Finding a target work function among films with (110) faces

Calculations with PBE in Quantum ESPRESSO, done one candidate at a time, were used to find which of 12 films with (110) faces has a work function of 5.498 eV, within 0.090 eV. For reference, here is the mean nearest-neighbour distance of every candidate, taken from earlier calculations:

```
candidate       crystal structure    film  mean nearest-neighbour distance (Å)
Hf3TiC2N2(110)               P4mm   9.1 Å                                 2.16
Pt4Ru(110)                 I4/mmm   7.8 Å                                 2.66
Fe3Si(110)                  Fm-3m   5.9 Å                                 2.41
IrRu(110)                  P4/mmm   9.6 Å                                 2.65
HfTi2CN2(110)              I4/mmm   8.9 Å                                 2.09
Al5Ni3Cu2(110)             P4/mmm   8.3 Å                                 2.48
ReWB(110)                    Fmmm   8.1 Å                                 2.27
Al2RhRu(110)               P4/mmm  10.6 Å                                 2.56
VNiSi(110)           half-Heusler   3.9 Å                                 2.27
HfTiCN(110)                P4/mmm   6.8 Å                                 2.16
TiCu(110)                  P4/nmm   4.4 Å                                 2.51
MnCoSb(110)          half-Heusler   6.2 Å                                 2.46
```

The choice is guided by earlier results for films with (110) faces, where a larger mean nearest-neighbour distance mostly came with a larger work function. The first run, for MnCoSb(110), gives 4.364 eV. Below target, so the next candidate has a larger mean nearest-neighbour distance: Pt4Ru(110) at 2.66 Å. It gives 5.484 eV. This crystal meets the target within the tolerance. Total: two runs.